To find a band gap of 2.3 eV within 0.1 eV among 12 crystals that contain tin, we calculated the candidates one at a time with LAK in VASP.

The table below lists the formation energy of each candidate, as found in earlier calculations.

\begin{tabular}{lrr}
\hline
candidate & structure & formation energy (eV/atom) \\
\hline
SnSiO4 & P-3m1 & -2.0598 \\
KYSn2O6 & Amm2 & -2.4113 \\
PtSn & NiAs type & -0.5450 \\
K2GeSnO4 & C2 & -1.7807 \\
SnPbSO2 & P4/mmm & -1.1556 \\
KScSn2O6 & Pmm2 & -2.3213 \\
HfSiGeSnO8 & Imm2 & -2.5526 \\
Cu2WSnO6 & R-3 & -1.6521 \\
GeSn & zinc blende & 0.0336 \\
Ca2TiSnO6 & Fm-3m & -2.9181 \\
Ge3Sn3Pb4 & Imm2 & 0.1350 \\
HfGe2Sn & R3m & 0.2376 \\
\hline
\end{tabular}

The choice is guided by earlier results for crystals that contain tin, where the band gap is mostly smaller when the formation energy is higher.

1. The search begins with Cu2WSnO6, at 0.7 eV.
2. The result is below the target, so the next candidate should have a lower formation energy. Ca2TiSnO6, with -2.9181 eV/atom, comes out at 3.7 eV.
3. From the last two results, a straight line suggests a formation energy of roughly -2.3273 eV/atom. We try KScSn2O6 (-2.3213 eV/atom), the nearest remaining, and get 2.5 eV.
4. Drawing a straight line through the last two points, the target should sit near a formation energy of -2.2218 eV/atom. SnSiO4 is nearest among those left, with -2.0598 eV/atom, and comes out at 2.3 eV.

That matches the target of 2.3 eV, so the search ends here.